I ask which of 11 films that contain sulfur has an electron affinity of 5.0 eV, within 0.1 eV, and calculate the electron affinity for one candidate at a time with WC in GPAW 26.7.0. Before these calculations I relaxed the crystal structures with a different method, PBEsol.

From earlier calculations, the candidates have the band gaps shown here.

```
candidate           crystal structure                     film  band gap (eV)
Ca2SF2(11-20)                       –  10 Å, Ca at the surface           3.18
Si6SO11(10-11)                      –   14 Å, S at the surface           1.14
BaCaS2(11-20)                    R-3m                    6.3 Å           1.41
Zn2Cd2TeS3(11-20)                   –   8 Å, Te at the surface           2.15
GaInS2(100)                    Pmn2_1                    7.5 Å           1.39
NaBiS2(11-20)                    R-3m                    8.0 Å           1.79
MgCdSeS(11-20)                   P3m1                   16.7 Å           1.96
Ca6Pb4S5F10(11-20)                  –  10 Å, Pb at the surface           2.25
CdS(110)                  zinc blende                   18.6 Å           1.32
Cd3Se2S(010)                     Imm2                   19.1 Å           0.99
B2CS(11-20)                       R3m                    8.7 Å           0.55
```

For films that contain sulfur, earlier results show that a smaller electron affinity mostly comes with a larger band gap. This guides my choice among the candidates.

For Zn2Cd2TeS3(11-20), the first candidate, the result is 3.7 eV. Since the result lies below the target, I choose a candidate with a smaller band gap. It is CdS(110) (1.32 eV), and the result is 4.7 eV. From the last two results, a straight line points to a band gap of about 1.07 eV. I take Si6SO11(10-11), whose band gap of 1.14 eV is the closest remaining, and get 5.0 eV. This crystal meets the target of 5.0 eV, so the search ends here.